# Screening of crystals that contain aluminium for a given effective electron mass

This search aims to identify, among 12 crystals that contain aluminium, one whose effective electron mass equals 0.264 mₑ within 0.010 mₑ. The effective electron mass of each candidate is computed individually with WC in GPAW.

Earlier calculations provide the minimum direct gap for every candidate. These values are given in the following table.

| candidate | structure | minimum direct gap (eV) |
|---|---|---|
| CsAlS2 | Fd-3m | 1.8 |
| LiAlS2 | P3m1 | 1.4 |
| Al2TeC | I-42d | 0.6 |
| AlB2N3 | Imm2 | 3.1 |
| MgAl2S4 | spinel | 2.5 |
| Al4As3P | Amm2 | 1.3 |
| AlGa4As5 | I-4 | 0.7 |
| Al3AsP2 | P3m1 | 2.3 |
| AlInS3 | R3c | 1.7 |
| ScAlGa2N4 | P3m1 | 2.4 |
| Al3As2P | P3m1 | 2.1 |
| AlP | wurtzite | 2.3 |

In earlier results for crystals that contain aluminium, the effective electron masses and minimum direct gaps mostly rise together: a larger minimum direct gap goes with a larger effective electron mass. The search draws on this.

The first calculation concerns AlB2N3. Its effective electron mass comes out at 0.401 mₑ. To bring the result down, a candidate with a smaller minimum direct gap is needed. The next calculation is for Al3As2P, with a minimum direct gap of 2.1 eV, and gives 0.315 mₑ. A straight line through the last two results puts the target at a minimum direct gap of about 1.5 eV. Of the remaining candidates, LiAlS2 comes closest (1.4 eV), and it gives 0.263 mₑ. The crystal thus meets the target of 0.264 mₑ, and the search concludes.